Finding the thickness of a hydrogen-capped film with (001) faces at which Si (diamond) reaches a target electron affinity

For Si (diamond), the thickness of a hydrogen-capped film with (001) faces is sought at which the electron affinity equals 4.049 eV to within 0.020 eV. The runs use PW91 in GPAW. The structures entering these calculations are those obtained earlier by relaxation with PBEsol. Calculations can be done at 5.4, 10.9, 16.3 and 21.7 Å and at no other setting.

The first run, at 5.4 Å, gives 3.418 eV.

A value that is too low at the outermost setting leaves a single direction open. The search therefore continues with 10.9 Å and obtains 3.870 eV.

The direction was right, but the step was too short. A run further on, at 16.3 Å, gives 3.996 eV.

The last step went the right way but not far enough, so the next run is at 21.7 Å, further on. It gives 4.039 eV.

This is within the tolerance, and the search ends.